Which of 13 crystals that contain palladium has a density of 3.43 g/cm³, within 0.20 g/cm³? The density is calculated with LDA in VASP 6.6.1, one candidate at a time.

We already know the mean atomic mass of every candidate. The values are listed here.

```
candidate	structure	mean atomic mass (u)
CaPd2As2	I4/mmm	81
CdPd	P4/mmm	109
TiPd	CsCl type	77
CoPd	R-3m	83
Au3Pd	Fm-3m	174
PdSb	NiAs type	114
LaPd2	I4/mmm	117
Nb5Pd3	I4/mmm	98
LaPd3B	Pm-3m	94
Mg5Pd	P-62m	38
CuPd	R-3m	85
LuPd	CsCl type	141
LaPd3P	I-43m	98
```

In earlier results for crystals that contain palladium, the mean atomic mass and the density mostly rise together. A higher mean atomic mass thus points to a higher density. This guides the choice.

The first candidate is LaPd3P. Its density comes out at 9.20 g/cm³. Too high. The next candidate should have a lower mean atomic mass. Mg5Pd, at 38 u, gives 3.44 g/cm³. This crystal meets the target of 3.43 g/cm³. No more candidates need testing.